### Screening crystals of space group P3m1 for a target minimum optical phonon frequency

The task is to pick out, among 12 crystals of space group P3m1, one with a minimum optical phonon frequency of 24.8 cm⁻¹, within 4.0 cm⁻¹. Each candidate is calculated in turn with MACE-MPA-0 in MACE. Earlier calculations already provide the volume per atom of each candidate, listed in the table below.

```
candidate      volume per atom (Å³)
In4SbAsN2                    23.488
Si7GeC8                      10.792
HfTa2NbAl2Co6                13.463
BeHg2Te3                     32.006
CoCuPd                       13.089
Cd3HgTe2S2                   31.579
ScAlInN3                     10.987
TaSi4C5                      11.327
InNi2AuSb                    17.468
HfNbN                        14.460
InBAsN                       15.598
Al3NiCuPt                    13.228
```

The choice is guided by a trend seen in earlier results for crystals of space group P3m1: those with a larger volume per atom mostly have a lower minimum optical phonon frequency.

The calculation begins with ScAlInN3 and returns 120.3 cm⁻¹.

The value lies above the target. A larger volume per atom is needed, and Cd3HgTe2S2, with 31.579 Å³, gives 22.9 cm⁻¹.

This result is close enough to the target of 24.8 cm⁻¹, which makes this crystal the one sought.